This study searches among 10 films that contain lithium for one with an electron affinity of 3.3 eV, to within 0.1 eV, calculating candidates one by one with HSE06@PBE in GPAW. Structural relaxation was carried out in advance with PBE, and the values were calculated for those structures.

Earlier calculations provide the band gap for every candidate. These values are collected in the following table.

| candidate | crystal structure | film | band gap (eV) |
|---|---|---|---|
| Li2SO4(100) | P2_1/c | 8.1 Å | 7.5 |
| LiAg3Cl4(100) | C2/m | 19.1 Å | 3.0 |
| Li4CdP2(11-20) | R-3m | 10.9 Å | 1.5 |
| Li3PSe2S2(100) | P-42_1m | 15.4 Å | 2.8 |
| Li2Nb2SO5(10-11) | – | 9 Å, S at the surface | 3.9 |
| Li2O(111) | antifluorite | 16.0 Å | 4.3 |
| LiGaS2(11-20) | R3m | 7.2 Å | 4.0 |
| LiBO2(110) | I-42d | 7.4 Å | 7.0 |
| LiO(11-20) | P6_3/mmc | 6.3 Å | 4.4 |
| CsLiBr2(100) | P4/nmm | 15.7 Å | 5.3 |

In earlier results for films that contain lithium, candidates with a larger band gap have mostly had a smaller electron affinity. This is used here to narrow the choice. The first candidate is Li2SO4(100), and its electron affinity comes out as 1.0 eV. Since the last result is too low, LiO(11-20) is chosen next for its smaller band gap of 4.4 eV. The calculation gives 1.3 eV. To raise the value toward the target, we move to a smaller band gap with Li4CdP2(11-20), whose band gap is 1.5 eV. Its result is 3.3 eV. This crystal is therefore the one that was looked for, and the search ends here.